Finding the strain along [001] under uniaxial stress that gives Cu3Sn (Pmmn) a chosen mean nearest-neighbour distance

The target is a mean nearest-neighbour distance of 2.5959 Å for Cu3Sn (Pmmn), within 0.0005 Å, and the variable to adjust is the strain along [001] under uniaxial stress. Each run was a calculation with PBEsol in VASP 6.6.1. For this part of the report, the only settings that could be modelled were -3, -2, -1 and 0 %.

The search began with a run at 0 %, giving 2.5987 Å.

It is known that stretching a crystal usually moves its atoms apart. As the result up to this point was too high, this pointed towards -1 %, which gave 2.5969 Å.

A linear estimate based on the last two runs gives about -1.6 %. The nearest available setting is -2 %, and there the result is 2.5943 Å.

None of the available settings met the tolerance. The target, 2.5959 Å, lies between the results for -2 % and -1 %, two neighbouring settings, and -1 % comes closest with 2.5969 Å. Drawing a straight line between the two results gives an estimate of about -1.4 % for the target.